The search for a given formation energy among crystals of four elements

The question considered here is which of 11 crystals of four elements reaches a formation energy of -3.0137 eV/atom to within 0.1000 eV/atom. Calculations in VASP with PBE address it, candidate by candidate.

Previous calculations have established the mean nearest-neighbour distance of each candidate. The table below presents these values.

| candidate | structure | mean nearest-neighbour distance (Å) |
|---|---|---|
| TaW2CN2 | Amm2 | 2.207 |
| Sc2Al3InN6 | P1 | 1.954 |
| Zr3HfW2N6 | P-3m1 | 2.248 |
| CaLi4CdSi2 | R-3m | 2.709 |
| Sr3CdFe2O6 | C2/m | 2.135 |
| La2LuAlO6 | P3m1 | 2.184 |
| Hf2TiVO8 | Cm | 1.900 |
| Zn3Pb3Se4S2 | P4mm | 2.559 |
| Zn2Pb2Se3S | Pm | 2.622 |
| LiOsSi2O6 | Fm-3m | 2.051 |
| Sr2Ta2GaIr4 | C2/m | 2.672 |

As earlier results for crystals of four elements show, those with a larger mean nearest-neighbour distance mostly have a higher formation energy as well, and this relationship informs the order in which candidates are examined. The search begins with Sr3CdFe2O6, for which the calculation gives -1.8872 eV/atom. This value is too high, so a crystal with a smaller mean nearest-neighbour distance is considered next: Hf2TiVO8, whose mean nearest-neighbour distance is 1.900 Å. It gives -3.0933 eV/atom. As this value is within the tolerance of the target, the search is concluded, and this crystal is the one sought.